**Looking for the strain along [001] under uniaxial stress that gives K2SnCl6 (P4/mnc) the wanted transverse strain**

Goal for K2SnCl6 (P4/mnc): find the strain along [001] under uniaxial stress at which its transverse strain reaches 0.57 %, within 0.10 %. We calculate this with r2SCAN in VASP. The available settings are limited to -3, -1.5, +1.5 and +3 %, and the answer must be sought among these.

We started at +3 % and got -0.98 %.

The value so far is too low. Since a crystal that is stretched in one direction usually shrinks across it, the next run uses -1.5 %, which gives 0.56 %.

That matches 0.57 % within the tolerance. Search finished.